# A search among crystals of four elements for a given transverse speed of sound

This search looks among 12 crystals of four elements for one with a transverse speed of sound of 3.8 km/s, within 0.1 km/s. Candidates are calculated one by one with PET-MAD-S 1.6 in UPET.

The table below shows the mean nearest-neighbour distance for each candidate. The values come from earlier calculations.

<table>
<tr><th>candidate</th><th>structure</th><th>mean nearest-neighbour distance (Å)</th></tr>
<tr><td>Al4InSb2P3</td><td>Cm</td><td>2.4509</td></tr>
<tr><td>Cs2Cd2Br3Cl3</td><td>R-3m</td><td>2.9090</td></tr>
<tr><td>CdCu2SiSe4</td><td>Aem2</td><td>2.3599</td></tr>
<tr><td>Zr4Hf3C2N5</td><td>I4mm</td><td>2.2771</td></tr>
<tr><td>NbVSiGe</td><td>Pmmm</td><td>2.5714</td></tr>
<tr><td>ScAl3Ga4P8</td><td>Fmm2</td><td>2.3829</td></tr>
<tr><td>Zr2Ta4WC7</td><td>Cm</td><td>2.2290</td></tr>
<tr><td>Mg2ZnCdS4</td><td>Cm</td><td>2.4057</td></tr>
<tr><td>Mg2SiGeN4</td><td>Pc</td><td>1.8409</td></tr>
<tr><td>YScAlN3</td><td>P3m1</td><td>2.2168</td></tr>
<tr><td>Zr2Hf2CN3</td><td>R-3m</td><td>2.2870</td></tr>
<tr><td>Pb6TeSe2S3</td><td>C2/m</td><td>2.9343</td></tr>
</table>

For crystals of four elements, earlier results link the mean nearest-neighbour distance and the transverse speed of sound. A larger mean nearest-neighbour distance mostly means a lower transverse speed of sound. The choice of candidates follows this rule.

We start with CdCu2SiSe4, which gives 1.9 km/s.

Since the value is too low, we move to a smaller mean nearest-neighbour distance. The candidate is Mg2SiGeN4 (1.8409 Å), which gives 5.2 km/s.

Too high. A crystal with a larger mean nearest-neighbour distance is next. YScAlN3 has 2.2168 Å and gives 4.9 km/s.

This is too high, so the next candidate has a larger mean nearest-neighbour distance: Zr2Hf2CN3, with 2.2870 Å. It gives 3.8 km/s.

This crystal meets the target. The search took four runs.